Calculations with PBEsol, run in GPAW, were used to find the thickness of a film with (11-20) faces that brings the ionisation energy of MgO (P6_3/mmc) to 5.350 eV, allowing a deviation of 0.004 eV. For this question the available runs cover 5.2, 7, 8.7 and 10.5 Å only.

At 10.5 Å, the starting point, the calculation yields 5.294 eV. The opening run sat at the end of the available range and fell short of the target. Only one direction is left to try, so 7 Å follows, with a result of 5.352 eV. With this the result falls inside the tolerance, so no further runs are needed.